I am looking for a crystal among 10 crystals that contain bismuth whose maximum zone-centre phonon frequency without LO shift is 214 cm⁻¹, within 20 cm⁻¹. Each candidate is calculated in turn with PBEsol in VASP.

For each candidate, the table below lists the mean nearest-neighbour distance from earlier calculations.

```
candidate	structure	mean nearest-neighbour distance (Å)
Na6BiP	P-6m2	2.95
SrFe2Bi2	I4/mmm	2.83
Sc2TiBiO6	R3	2.04
LiBiO2	I4_1/amd	2.35
In3BiO6	R3	2.16
CsBiS2	R-3m	2.99
Cs2LiBiI6	P4/mmm	3.19
KBiF6	P4_2/mcm	2.09
NaHfTiBiO6	F-43m	2.11
AlIn2BiAs2	Cm	2.58
```

Earlier results for crystals that contain bismuth show that those with a larger mean nearest-neighbour distance mostly have a lower maximum zone-centre phonon frequency without LO shift. This guides the choice of the next candidate.

The calculation for In3BiO6, the first candidate, gives 573 cm⁻¹. Since the value is too high, a larger mean nearest-neighbour distance is needed. SrFe2Bi2 has 2.83 Å and gives 217 cm⁻¹. This is the crystal that was looked for, so the search ends here.